### Tuning the density of CdCu2GeSe4 (I-42m) by biaxial strain in the (110) plane

This search concerned the biaxial strain in the (110) plane needed for CdCu2GeSe4 (I-42m) to reach a density of 5.72 g/cm³, within 0.01 g/cm³. The density was calculated with PET-OMAD-S, using UPET. The calculations were restricted to the settings -1.5, -0.75, 0, +0.75 and +1.5 %, and no other values were accessible.

A first run was made at -0.75 % and gave 5.82 g/cm³. Because stretching a crystal usually lowers its density, and the value obtained so far was too high, the appropriate next setting was +0.75 %. It gave 5.72 g/cm³. This was within the tolerance, and the search ended there.